We calculate the transverse speed of sound of 15 crystals that contain hafnium one by one with SevenNet-0 in SevenNet until one reaches 2.09 km/s within 0.07 km/s. The following table gives the known mean atomic mass for each candidate.

```
candidate             mean atomic mass (u)
HfGeO4 (Cmmm)                        52.52
ScHfC2 (R-3m)                        61.87
HfTiPC (P4/mmm)                      67.34
Hf3NbO8 (Amm2)                       63.03
HfWSi2 (Pmc2_1)                     104.62
BaSr2Hf3O9 (P-3m1)                   66.14
SrHf2Si6PbO18 (P312)                 39.58
ZrHfTi2Si4 (Pm)                      59.72
HfFePb (P-62m)                      147.18
Ba8ZrHfO12 (R-3)                     70.92
HfMo3N4 (P2/m)                       65.30
ZrHf3WMoN6 (R3)                      82.54
Hf2Nb2CrN5 (R3m)                     66.48
HfTi3Mn4 (Fmmm)                      67.73
ScHfB4 (Immm)                        44.45
```

Among crystals that contain hafnium, a higher mean atomic mass mostly goes with a lower transverse speed of sound, according to earlier results. The search uses this to pick candidates. The search begins with Hf2Nb2CrN5. Its transverse speed of sound is 2.18 km/s. We are above the target and move to a higher mean atomic mass: Ba8ZrHfO12, at 70.92 u, yields 2.43 km/s. The result for Ba8ZrHfO12 moves away from the target, against the rule of thumb, so mean atomic mass does not decide everything. We continue the search. To bring the value down, we take HfWSi2, a crystal with a higher mean atomic mass of 104.62 u. The result is 2.11 km/s. The result identifies this crystal as the one sought, which completes the search.